Which of the selenium-doped crystals has the wanted substitution energy

The aim is a substitution energy of 4.2 eV, within 0.2 eV, among 11 selenium-doped crystals. Each candidate gets its own SevenNet-l3i5 calculation in SevenNet 0.13.0.

Changes in volume per atom for each candidate, from earlier calculations:

| candidate | crystal structure | defect | change in volume (%) |
|---|---|---|---|
| ZrN | rock salt | Se-doped, cell of 54 atoms | 2.5 |
| CdS2 | Pa-3 | Se-doped, cell of 24 atoms | 1.1 |
| La6In2CO | P4/mmm | Se-doped, cell of 40 atoms | 3.6 |
| BaMn2P2 | I4/mmm | Se-doped, cell of 25 atoms | 0.6 |
| Cu3TeS3Cl | R3m | Se-doped, +0.8% biaxial strain in the (0001) plane, cell of 32 atoms | -0.3 |
| Al4In4SbAs7 | Pm | Se-doped, cell of 32 atoms | 0.4 |
| GaAs | Pa-3 | Se-doped, cell of 32 atoms | 0.2 |
| Li6LaYBi4 | P2/m | Se-doped, cell of 24 atoms | -1.3 |
| CaF2 | fluorite | Se-doped, cell of 24 atoms | 8.3 |
| TiN | rock salt | Se-doped, cell of 32 atoms | 4.6 |
| MgGeAs2 | I-42d | Se-doped, cell of 32 atoms | 0.9 |

Guiding the choice: in earlier results for selenium-doped crystals, those with a larger change in volume per atom mostly had a higher substitution energy.

1. First candidate: Se-doped ZrN, with a substitution energy of 3.3 eV.
2. Since this falls short, a candidate with a larger change in volume per atom is chosen: Se-doped La6In2CO (3.6 %), which returns 2.9 eV.
3. The result for Se-doped La6In2CO moved away from the target, against the rule of thumb, so change in volume per atom is not all that counts. The search goes on. With the value too low, Se-doped TiN comes next for its larger change in volume per atom of 4.6 %, and it gives 4.3 eV.

This is the crystal we were looking for, so the search stops here.